Finding the thickness of a film with (11-20) faces that gives AgBr (wurtzite) a chosen band gap

For AgBr (wurtzite), we look for the thickness of a film with (11-20) faces that gives a band gap of 2.007 eV, to within 0.040 eV. Each run is an LDA calculation in CP2K. Only the settings 4.4, 8.7, 13.1 and 17.4 Å are open to calculation, and no values in between can be tried.

Our first calculation is made at 17.4 Å. It gives 1.172 eV. Starting at an end of the range gave a value that was too low. That leaves a single direction to search in, and the next choice is 13.1 Å. It yields 1.362 eV.

The last step went the right way but not far enough, so we go on to 8.7 Å. This gives 1.547 eV. We moved in the right direction, but too little. The next run, further on at 4.4 Å, gives 2.030 eV. This result lies within the tolerance, which completes the search.